The pressure is varied until the lattice parameter a of LiZnAs (half-Heusler) lies within 0.0200 Å of 5.8276 Å. The lattice parameter a is obtained with PBEsol in GPAW 26.7.0. Only the settings 0, 4, 8, 12 and 16 GPa are available for calculation.

The search starts at 0 GPa, which gives 5.8878 Å. The search has so far given a value that is too high. We used the fact that pressure usually shortens the lattice parameters to choose the next setting. That setting is 8 GPa. The result is 5.6868 Å.

A straight line through the last two runs reaches the target at about 2.4 GPa. The nearest available setting is 4 GPa, which gives 5.7756 Å. The search stops at the neighbouring settings 0 GPa and 4 GPa. The target of 5.8276 Å lies between the two results. Neither of them is within the tolerance. We report 4 GPa as the closest, with 5.7756 Å. A straight-line estimate between the two gives about 2.1 GPa.